## Finding the strain along [010] under uniaxial stress that gives TiAl2CoNi2 (Amm2) a chosen volume per atom

We want to find the strain along [010] under uniaxial stress at which TiAl2CoNi2 (Amm2) has a volume per atom of 12.401 Å³, give or take 0.007 Å³. To get there we run r2SCAN calculations in VASP. Keep in mind that runs are possible only at -1.6, -0.8, 0, +0.8 and +1.6 %, and at no other setting.

First we try 0 %. The result is 12.332 Å³. The result is too low. It helps to recall that stretching a crystal usually gives it more volume. Following that, we try +0.8 %, which gives 12.366 Å³. From the last two runs, a linear estimate says about +1.62 %. We go to +1.6 %, as close as we can get, and the result is 12.402 Å³. That is within the tolerance, and the search stops after three runs.